Using MACE-MPA-0 in MACE, we calculate the density of one candidate after another from 11 crystals that contain oxygen until one comes within 0.10 g/cm³ of 5.51 g/cm³. The mean atomic mass is already known for every candidate and is listed in the table below.

| candidate | structure | mean atomic mass (u) |
|---|---|---|
| Zn3CuO4 | Pm | 40.5 |
| SrZr2PbO6 | Amm2 | 57.3 |
| In2O3 | Fdd2 | 55.5 |
| MgTiO3 | R-3 | 24.0 |
| ZnGeO3 | C2/m | 37.2 |
| InAu3O2 | Pmma | 123.0 |
| LaNO4 | I4_1/amd | 36.2 |
| ScGaIn2O6 | P-6m2 | 44.0 |
| Ba2SnPbO6 | Fm-3m | 69.7 |
| K4SnO4 | P-1 | 37.7 |
| Ba3Ti2TaO9 | P4/mmm | 55.5 |

Within crystals that contain oxygen, earlier calculations suggest that a higher mean atomic mass usually comes with a higher density. That tendency guides which candidate is tried next. The search begins with InAu3O2, for which the calculation gives 10.69 g/cm³. That is too high, so the next candidate is a crystal with a lower mean atomic mass: SrZr2PbO6, whose mean atomic mass is 57.3 u. It gives 6.32 g/cm³. From the last two results, a straight line suggests a mean atomic mass of about 45.1 u. The remaining candidate closest to this is ScGaIn2O6 (44.0 u), giving 5.79 g/cm³. The last two results, taken on a straight line, point to a mean atomic mass of about 37.0 u. We therefore take ZnGeO3, whose mean atomic mass of 37.2 u is nearest, and obtain 5.60 g/cm³. The result fits the target, so this is the crystal in question. In all, four runs were made.